We looked for the biaxial strain in the (001) plane that brings the volume per atom of ScS (rock salt) to 17.97 Å³, with a tolerance of 0.05 Å³, using SCAN in VASP. Only the settings -1, 0, +1 and +2 % were possible for the runs.

The first run, at -1 %, gives 17.39 Å³.
So far the value is too low. We know that stretching a crystal usually gives it more volume, so the next step was 0 %, which gave 17.70 Å³.
The linear estimate from the last two runs is about +0.9 %. We used +1 %, the nearest available setting, which gives 18.00 Å³.
That is within the tolerance, so the search stops here.